To identify which of 10 crystals of space group P-3m1 that contain silver had an elastic constant C11 of 200.37 GPa within 7.00 GPa, the candidates were calculated individually with MACE-MPA-0 in MACE.

The following table records the volume per atom of the candidates, taken from calculations made earlier.

```
candidate,volume per atom (Å³)
KAg3O2,23.49
Ag3IBr2,26.43
CsAg3O2,27.49
RbAg3O2,25.04
Ni3Ag2Au,14.48
CoAg,14.74
Ag2Au3Pt4Sn3,18.46
In3Ag2,23.75
GaAg2BiO4,15.50
Al6Ni3Ag,14.83
```

Earlier work on crystals of space group P-3m1 that contain silver had shown a general tendency for a larger volume per atom to accompany a lower elastic constant C11, and the search followed this tendency. The first calculation, for Ni3Ag2Au, yielded 216.51 GPa. As the value exceeded the target, the next candidate was GaAg2BiO4, whose volume per atom was larger at 15.50 Å³. The result was 109.53 GPa. A straight line through the last two results put the target at a volume per atom of about 14.63 Å³. Of the candidates left, CoAg came nearest, at 14.74 Å³, and it gave 196.37 GPa. The value agreed with the target of 200.37 GPa, so this crystal was taken as the one sought.